**Searching crystals that contain arsenic for a chosen effective hole mass**

Which of 10 crystals that contain arsenic has an effective hole mass of 0.07 mₑ, within 0.01 mₑ? We calculate the effective hole mass of one candidate at a time with PBE+D4 in CP2K 2026.2. A prior relaxation with PBE fixes the crystal structures used here.

Earlier work has calculated the band gap for all candidates. The table lists them.

```
candidate         band gap (eV)
AlGa5As6 (R3)               0.4
Ga3As2P (Imm2)              0.5
Al5Sb2As3 (Imm2)            0.8
GaAlAs2 (P3m1)              0.7
Al3As2P (Imm2)              1.5
Al2GaAs2P (Imm2)            1.5
Al3As2P (C222)              1.5
Al6SbAsP4 (Cm)              0.7
Ga2InAsP2 (Imm2)            0.4
Al5GaAs6 (Pmm2)             1.4
```

Earlier results for crystals that contain arsenic show that those with a larger band gap mostly have a larger effective hole mass as well. This trend guides the choice of candidates.

The first candidate is Ga3As2P, and its effective hole mass comes out at 0.09 mₑ. That is too high, so we pick a crystal with a smaller band gap: AlGa5As6, with 0.4 eV. It gives 0.08 mₑ. This is the crystal the search is after, found after two runs.